To find a crystal among 11 crystals with the zinc-blende structure with a band gap of 3.17 eV, within 0.06 eV, the candidates were calculated one by one with revPBE, using FLEUR MaX-R8.1. Prior to these calculations, PBEsol had been used to relax the crystal structures. The search made use of the mean atomic mass, known for every candidate, as listed in the following table.

\begin{tabular}{lr}
\hline
candidate & mean atomic mass (u) \\
\hline
ZnO & 41 \\
HfN & 96 \\
HgTe & 164 \\
BeS & 21 \\
SiGe & 50 \\
GaAs & 72 \\
InAs & 95 \\
BAs & 43 \\
InSb & 118 \\
InBi & 162 \\
AlAs & 51 \\
\hline
\end{tabular}

Earlier results for crystals with the zinc-blende structure showed that those with a higher mean atomic mass mostly had a smaller band gap, and this guided the choice of candidates. First, GaAs was calculated, with a result of 0.58 eV. As the result lay below the target, BeS was taken next for its lower mean atomic mass of 21 u, and it gave 3.18 eV. The search therefore ended with this crystal, which came within the tolerance of the target.